A search is made among 9 crystals that contain cadmium for an effective hole mass of 0.421 mₑ, within 0.030 mₑ. One candidate at a time is calculated, with r2SCAN in VASP. Structures were relaxed beforehand with PBE, not with the method used here. Earlier calculations give the following values of band gap for the candidates.

```
candidate	structure	band gap (eV)
MgZn2CdTe2Se2	Cmm2	1.365
LaYCdO4	I4mm	1.157
Cd2SeS	R3m	0.999
Cd3HgSeS3	Pm	0.839
CdPbSe2	R3m	1.209
CdPbS2	R3m	1.367
Cd7Se2S5	R3m	0.999
CdPbTe2	R3m	1.076
Cd3HgSe3S	Pm	0.560
```

Previous results for crystals that contain cadmium indicate that a larger band gap mostly comes with a larger effective hole mass. Candidates were chosen with this in mind.

1. CdPbTe2 is calculated first. Its effective hole mass comes out as 0.595 mₑ.
2. Above target, so the next candidate has a smaller band gap: Cd7Se2S5 at 0.999 eV, giving 0.405 mₑ.

This crystal is the one sought, and the search ends.